For ZrTiN2 (P4/mmm), we search for the biaxial strain in the (100) plane that brings the volume per atom to 11.274 Å³, within 0.020 Å³. Each run uses r2SCAN in the unnamed plane-wave code. The available runs use 0, +0.75, +1.5 and +2.25 %, and nothing lies in between.

A first run at 0 % returns 10.920 Å³.

The current result is too low. Since stretching a crystal usually gives it more volume, the next run moves to +1.5 %, which gives 11.146 Å³.

From a straight line through the last two points, the target lies at about +2.35 %. The nearest setting, +2.25 %, gives 11.260 Å³.

This lies within the tolerance, so the search stops after three runs.